Biaxial strain in the (001) plane required for a given minimum direct gap of ZnTe (zinc blende)

For ZnTe (zinc blende), the biaxial strain in the (001) plane is varied until the minimum direct gap equals 1.171 eV within 0.010 eV. Each run uses PBEsol in Quantum ESPRESSO 7.5. Runs are possible only at the following settings: 0, +1, +2 and +3 %.

A first calculation at 0 % gives 1.267 eV. The first run used the outermost setting and gave a value that is too high. Only settings on one side remain, so the next run uses +1 %. It gives 1.172 eV. This meets the target of 1.171 eV within the tolerance, and the search is complete after two runs.